This search looked for the strain along [001] under uniaxial stress that gave PbTiO3 (P4mm) an elastic constant C33 of 48.43 GPa, within 2.00 GPa. The elastic constant C33 was calculated with PBEsol, using Quantum ESPRESSO 7.5. Runs were possible only at the settings -4.5, -3, -1.5 and 0 %, so the calculations were limited to these values.

I started at 0 %, which gave 44.05 GPa. The value from the first run was too low, and that run had been made at one end of the range of settings. This left only settings on one side, and of these -1.5 % was run next, giving 51.64 GPa. The search stopped with no setting inside the tolerance. Between the neighbouring settings -1.5 % and 0 % the result passed 48.43 GPa, but neither point was near enough. The closest was -1.5 %, which gave 51.64 GPa. Drawing a straight line between the two results gave roughly -0.9 % for the target.